At which share of Bi replaced by Mg would the mean nearest-neighbour distance of LiBi (P4/mmm) come to 3.0086 Å, within 0.0060 Å? We answered this with RPBE runs in VASP 6.6.1. Runs were possible only at 0, 25, 50, 75 and 100 %.

Starting at 0 %, we obtained 3.2312 Å. With the first run at one end of the range and its value too high, the remaining settings all lay on one side. We ran 25 % next and obtained 3.2067 Å.

Moving further in the same direction, we ran at 75 % and obtained 3.0247 Å. The previous step fell short, so 100 %, further along, came next. It gave 3.0088 Å. The value was within the tolerance, which ended the search.